Using PBEsol+D3 in SIESTA 5.4.2, we determine the strain along [11-20] under uniaxial stress at which SnSeS (P3m1) attains a band gap of 0.338 eV, to within 0.020 eV. We compute this quantity only at 0, +1.2, +2.4 and +3.6 %.

The first run, at 0 %, gives 0.489 eV. Because the first run sits at an extreme setting and its value exceeds the target, every remaining candidate lies on one side. The next run uses +1.2 % and yields 0.380 eV. Since the step points in the right direction but is too small, the next run is at +2.4 %. It yields 0.272 eV. Between +1.2 % and +2.4 %, two adjacent settings, the result passes through the target of 0.338 eV without either run landing within the tolerance. The better of the two is +1.2 %, at 0.380 eV. A linear estimate puts the crossing at roughly +1.7 %.